A series of PBE+D3(BJ) calculations with VASP was used to identify the strain along [010] under uniaxial stress at which the transverse strain of Mo4TeSe4S3 (Pm) comes to -0.10 %, within 0.02 %. Calculations are available only at the following settings: -1, -0.5, +0.5 and +1 %.

We began at +1 %, which yields -0.19 %.
It is known that a crystal that is stretched in one direction usually shrinks across it. As the value so far was too low, the search moved to +0.5 %, where the result was -0.09 %.
This agrees with the target of -0.10 % within the tolerance, and the search ends after two runs.